## Matching a prescribed Debye temperature within a set of crystals of space group R3m that contain arsenic

This section seeks, among 14 crystals of space group R3m that contain arsenic, one whose Debye temperature is 312.0 K within 6.0 K. Each candidate is calculated in turn with GFN1-xTB in tblite 0.8.0. Earlier calculations give the volume per atom of each candidate, as listed below.

```
candidate   volume per atom (Å³)
In5As2P3                   27.12
In7As3P4                   27.15
Al4AsP3                    21.51
AlGa3SbAs3                 24.59
Ga2In3AsP4                 24.65
Al4GaAs5                   22.14
In4AsP2N                   24.43
Al4As3P                    21.56
Al7As5P2                   21.54
GaIn4AsP4                  25.81
Ga4InAs5                   24.25
In7As5P2                   27.60
Ga7As5P2                   23.53
Al3GaAs3P                  22.05
```

For crystals of space group R3m that contain arsenic, earlier results indicate that a larger volume per atom usually comes with a lower Debye temperature. The search uses this as a guide. For GaIn4AsP4, the first candidate, the Debye temperature comes out as 257.0 K. Since the value is too low, a crystal with a smaller volume per atom is chosen next. This is Ga4InAs5, with 24.25 Å³, and it gives 257.7 K. Too low a result points to a smaller volume per atom, and Al4GaAs5, at 22.14 Å³, is calculated next, yielding 309.6 K. With this result inside the tolerance, the search among crystals ends after three runs.